## Finding the share of B replaced by C at which CaB6 (Pm-3m) reaches a target distance to the site's neighbours

The aim is the share of B replaced by C that brings the distance to the site's neighbours of CaB6 (Pm-3m) to 1.7313 Å, within 0.0030 Å. Calculations with r2SCAN in VASP answer this. The accessible settings are limited to 0, 2.08, 4.17 and 8.33 %.

The first run, at 2.08 %, gives 1.6692 Å. This falls short of the target, and a single point does not show which way to move. A run at 0 % gives 1.7303 Å. The result matches the target of 1.7313 Å within tolerance, and no further runs are needed.